**A crystal with the wanted density among crystals of space group Fm-3m that contain silicon**

The task here is to pick out, from 10 crystals of space group Fm-3m that contain silicon, one with a density of 2.2 g/cm³ to within 0.2 g/cm³. The density is calculated one crystal after another, using r2SCAN in the unnamed code.

The candidates, with their mean atomic mass, which is known already:

| candidate | mean atomic mass (u) |
|---|---|
| Si3Sn | 50.7 |
| Si3S | 29.1 |
| Mn3Si | 48.2 |
| NiSi2 | 38.3 |
| Mg2Si | 25.6 |
| Be2Si | 15.4 |
| Ni3Si | 51.0 |
| CoSi2 | 38.4 |
| Ta3Si | 142.7 |
| TiSi3 | 33.0 |

Guide for the choice: in earlier results for crystals of space group Fm-3m that contain silicon, those with a higher mean atomic mass mostly also have a higher density.

1. The first run is for Si3Sn: 4.7 g/cm³.
2. Too high. Going to a lower mean atomic mass, I picked Mg2Si (25.6 u), which gives 2.0 g/cm³.

So this crystal is the one, and no further candidates need checking.